## Selecting one of the crystals that contain rhodium by density

The aim is to find which of 11 crystals that contain rhodium has a density of 17.18 g/cm³, to within 0.50 g/cm³. The density is calculated for one candidate at a time with PBE in VASP 6.6.1. The candidates, with their previously known mean atomic masses, are these:

| candidate | structure | mean atomic mass (u) |
|---|---|---|
| RhOs2 | cubic Laves | 161.1 |
| Ta2Rh | P4/mmm | 154.9 |
| Al5Rh | P6/mmm | 39.6 |
| TaRh3N4 | Pm-3m | 68.2 |
| RhOs2 | Immm | 161.1 |
| TiRh3 | Cu3Au type | 89.1 |
| VRhBr2 | P6_3/mmc | 78.4 |
| Ca3TlRh | P6_3/mmc | 85.5 |
| Au4Rh5Ru7 | C2 | 125.6 |
| Pt9Rh7 | P1 | 154.8 |
| Ca3TlRh | P4mm | 85.5 |

For crystals that contain rhodium, previous results indicate that the density is mostly higher where the mean atomic mass is higher, and the search makes use of this. The search starts with TaRh3N4, which gives 10.96 g/cm³. Since the result is below the target, TiRh3 is chosen next for its higher mean atomic mass of 89.1 u. Its result is 10.40 g/cm³. Contrary to expectation, TiRh3 takes the value further from the target, which shows that the mean atomic mass does not determine everything. The search goes on. Since the result is below the target, Ta2Rh is chosen next for its higher mean atomic mass of 154.9 u. Its result is 13.20 g/cm³. With the value below the target, a candidate with a higher mean atomic mass is needed, and RhOs2 (cubic Laves) (161.1 u) gives 17.28 g/cm³. This meets the target of 17.18 g/cm³ to within tolerance, and the search among the crystals ends.